For Li2Al2SiGe3O12 (P1), the question is at which strain along [100] under uniaxial stress the transverse strain reaches -0.447 %, within 0.050 %. Calculations with PBE in CP2K answer it one run at a time. It helps to keep in mind that the calculations cover just -1.6, -0.8, +0.8 and +1.6 %, and nothing beyond these settings.

The first run, at -1.6 %, gives 0.474 %.

With the current result too high, physics offers a clear hint: a crystal that is stretched in one direction usually shrinks across it. Following that hint, the search moves to -0.8 %, which gives 0.230 %.

The last two points, joined by a straight line, suggest about +1.42 %. So the next run is at +1.6 %, the nearest setting, with a result of -0.448 %.

The value now falls within the accepted range around the target, so the search is complete after three runs.

A summary of all these runs, in the order in which they were made, is given in the table.

```
strain (%),transverse strain (%)
-1.6,0.474
-0.8,0.230
1.6,-0.448
```